Finding the share of Zr replaced by Al that gives ZrB2 (P6/mmm) a desired volume per atom

We next determine the share of Zr replaced by Al that gives ZrB2 (P6/mmm) a volume per atom of 9.28 Å³, within 0.09 Å³, through a series of LDA calculations in ABINIT. Runs are available at 0, 33.3, 66.7 and 100 % and at no other settings.

At 33.3 %, the starting point, the result is 9.45 Å³. This is too high. We needed a second point to see which direction helps and chose 66.7 %, which gives 8.99 Å³. The target of 9.28 Å³ is bracketed by the results for 33.3 % and 66.7 %, adjacent settings, but both miss the tolerance. The best available choice is 33.3 %, giving 9.45 Å³. Drawing a straight line between the two results, the target would be reached at about 46 %.